### Matching a target minimum direct gap among crystals of space group C2/m

The aim was to find which of 10 crystals of space group C2/m had a minimum direct gap of 3.032 eV, within 0.100 eV. The minimum direct gap was calculated with PBEsol in GPAW 26.7.0, one candidate at a time. Values of the volume per atom, taken from earlier calculations, were available for all candidates and are listed below.

| candidate | volume per atom (Å³) |
|---|---|
| NaSbS2 | 22.3 |
| Na6LiAuS4 | 22.8 |
| ZrSi3O8 | 9.0 |
| Sc2Ti2Se7 | 26.4 |
| SiGe7 | 22.6 |
| Ba2SiGeF12 | 13.4 |
| Ge3Te2Se | 24.2 |
| KSc2AgO4 | 13.1 |
| HfSiGe4N8 | 10.4 |
| Mg2ZnO3 | 9.5 |

The choice of candidates followed earlier results for crystals of space group C2/m, in which a larger volume per atom mostly came with a smaller minimum direct gap.

The search started with Ge3Te2Se, for which the result was 0.148 eV.

Since the value was below the target, the search moved to a smaller volume per atom with KSc2AgO4, at 13.1 Å³, which gave 2.757 eV.

A result that low called for a smaller volume per atom. The next candidate, Mg2ZnO3, with a volume per atom of 9.5 Å³, gave 2.985 eV.

The result matched the target of 3.032 eV within the tolerance, so this crystal was the one sought.